For MgZn4O5 (Cm), the share of Zn replaced by Cd is sought at which the formation energy equals -1.73 eV/atom within 0.02 eV/atom. The search uses PBEsol as implemented in VASP. The set of permitted settings is limited to 0, 25, 50, 75 and 100 %, and any run must use one of these.

Run one is made at 75 % and gives -1.43 eV/atom. Too high so far. A second run, needed to establish the direction, is made at 100 % and returns -1.34 eV/atom.

Since the value moved further from the target, the next run goes the other way, to 25 %. The result is -1.62 eV/atom. The step helped but fell short, and so 0 %, beyond it, is tried next. It gives -1.73 eV/atom. That lies within tolerance of the target of -1.73 eV/atom, and the search stops after four runs.